Which of the crystals that contain sodium has the formation energy we are after?

Using PBEsol in Quantum ESPRESSO, we look for a crystal with a formation energy of −0.7226 eV/atom, within 0.1000 eV/atom, among 11 crystals that contain sodium. The candidates are calculated one by one. Earlier calculations give the mean nearest-neighbour distance of each candidate, listed in the table below.

| candidate | structure | mean nearest-neighbour distance (Å) |
|---|---|---|
| KNaTaNbO6 | Pmmm | 2.141 |
| NaPtRhBi | F-43m | 2.844 |
| NaBi2 | cubic Laves | 3.477 |
| KNaTa2O6 | Amm2 | 2.126 |
| NaSnP | P6_3mc | 2.711 |
| Na3AsS4 | I-42m | 2.404 |
| NaCu7O4 | C2/m | 1.849 |
| NaSbO3 | Cmcm | 2.066 |
| NaYCdN2 | P-4m2 | 2.397 |
| Na3AgO | Pm-3m | 2.492 |
| Na2AlH4ClO4 | P4/nmm | 1.394 |

For crystals that contain sodium, a larger mean nearest-neighbour distance mostly goes with a higher formation energy, according to earlier results. This helps us decide which candidate to try.

The first candidate is NaSnP, and its formation energy comes out as −0.3099 eV/atom.

The result is above the target. We therefore pick a crystal with a smaller mean nearest-neighbour distance, Na3AsS4 (2.404 Å), and get −0.6952 eV/atom.

This lies within the tolerance of the target, so we have found our crystal.